The question is which of 8 crystals that contain lanthanum has a formation energy of −1.2454 eV/atom, within 0.1000 eV/atom. The formation energy is calculated for one candidate at a time with r2SCAN+D3(BJ) in the unnamed code. The volume per atom of each candidate is known from earlier calculations and is listed below.

\begin{tabular}{lr}
\hline
candidate & volume per atom (Å³) \\
\hline
NaLaTi2O6 (P4/mmm) & 11.57 \\
LaCuMo2O6 (P4/mmm) & 12.10 \\
LaTe2 (P6\_3/mmc) & 37.73 \\
LaTe2 (Pa-3) & 38.82 \\
LaTe2 (Pmmn) & 31.74 \\
La2AlGaO6 (C2/m) & 11.23 \\
ThLaAg4 (P6/mmm) & 23.09 \\
LaAg2 (P6/mmm) & 23.93 \\
\hline
\end{tabular}

In earlier results for crystals that contain lanthanum, the formation energies and volumes per atom mostly rise together: a larger volume per atom goes with a higher formation energy. The search draws on this. The first candidate is LaTe2 (Pmmn), with a calculated formation energy of −1.6457 eV/atom. This is below the target, so a crystal with a larger volume per atom is taken next. The choice is LaTe2 (P6_3/mmc), whose volume per atom is 37.73 Å³, and it gives −1.2440 eV/atom. The result matches the target of −1.2454 eV/atom within the tolerance, so this crystal is the one sought, found after two runs.